Identification of a crystal with a specified elastic constant C11 among crystals that contain indium

This record covers a search among 13 crystals that contain indium for an elastic constant C11 of 186.62 GPa within 7.00 GPa. The elastic constant C11 of each candidate was calculated individually, using HSE06 in the unnamed code. The mean nearest-neighbour distance of each candidate was already known from earlier calculations and is listed below.

| candidate | structure | mean nearest-neighbour distance (Å) |
|---|---|---|
| InSb2BrO4 | P4/mmm | 2.32 |
| In2Pd | antifluorite | 2.77 |
| In2Ni | P4/mmm | 2.67 |
| GaIn3Sb2P2 | R3m | 2.58 |
| InNiAuSn | P3m1 | 2.62 |
| GaIn4N5 | R-3m | 2.27 |
| In2Co | P4/mmm | 2.65 |
| KInSe2 | R-3m | 2.92 |
| InAuSn | half-Heusler | 2.88 |
| V2In | I4/mmm | 2.61 |
| InNi3 | I4/mmm | 2.57 |
| InCuO2 | R-3m | 1.92 |
| Y3InO | Pm-3m | 2.58 |

For crystals that contain indium, earlier results indicated that the elastic constant C11 was mostly lower where the mean nearest-neighbour distance was larger. The search made use of this.

The first candidate was V2In, with an elastic constant C11 of 265.58 GPa.

The value was above the target. KInSe2 followed, with a larger mean nearest-neighbour distance of 2.92 Å, and yielded 72.09 GPa.

The last two results, joined by a straight line, indicated a mean nearest-neighbour distance of roughly 2.74 Å. The next candidate was In2Pd (2.77 Å), giving 119.78 GPa.

Too low. The next candidate, In2Co, had a smaller mean nearest-neighbour distance (2.65 Å) and gave 184.73 GPa.

The requirement was met, and no further crystals were examined.